The target is an ionisation energy of 6.08 eV ± 0.01 eV for HfPtS4 (single layer). The biaxial strain in its plane is varied, and each setting is evaluated with PBEsol in Quantum ESPRESSO. Only the settings 0, +0.5, +1 and +1.5 % can be used for the runs.

At 0 %, the first calculation yielded 6.01 eV. The first run was made at the extreme end of the available settings, and its result was too low. Only settings on one side therefore remain, and +0.5 % was taken next. It gave 6.05 eV. A linear estimate from the last two results places the target near +0.88 %. The closest available setting is +1 %, which gave 6.10 eV. No setting meets the target. The target of 6.08 eV lies between the results for the neighbouring settings +0.5 % and +1 %, but neither is within the tolerance. The closest result, 6.10 eV, was obtained with +1 %. Linear interpolation between the two results reaches the target at about +0.80 %.